Searching crystals of space group R3c for a given band gap

For 11 crystals of space group R3c I look for a band gap of 3.7 eV, allowing 0.1 eV. The band gap is calculated in SIESTA with vdW-DF-C09, one candidate after another. Before these calculations I relaxed the crystal structures with a different method, PBEsol.

The table below gives the known mean atomic mass of all candidates.

\begin{tabular}{lr}
\hline
candidate & mean atomic mass (u) \\
\hline
TiFeO3 & 30.3 \\
TiNiO3 & 30.9 \\
NiBiO3 & 63.1 \\
TiMnO3 & 30.2 \\
MnBiO3 & 62.4 \\
CoBiO3 & 63.2 \\
AlBiO3 & 56.8 \\
BiFeO3 & 62.6 \\
ScAlO3 & 24.0 \\
LiTaO3 & 47.2 \\
ScBiO3 & 60.4 \\
\hline
\end{tabular}

Among crystals of space group R3c, a higher mean atomic mass has mostly gone with a smaller band gap in earlier results. I let this guide which candidate to try. The first candidate is ScBiO3, and its band gap comes out as 3.1 eV. That is too low, so I turn to a crystal with a lower mean atomic mass: AlBiO3, whose mean atomic mass is 56.8 u. It gives 2.8 eV. This goes against the rule: AlBiO3 lies further from the target than before. So mean atomic mass alone does not settle the matter, and I continue. Since the result lies below the target, I choose a candidate with a lower mean atomic mass. It is LiTaO3 (47.2 u), and the result is 3.7 eV. The search is complete after three runs, since this is the crystal sought.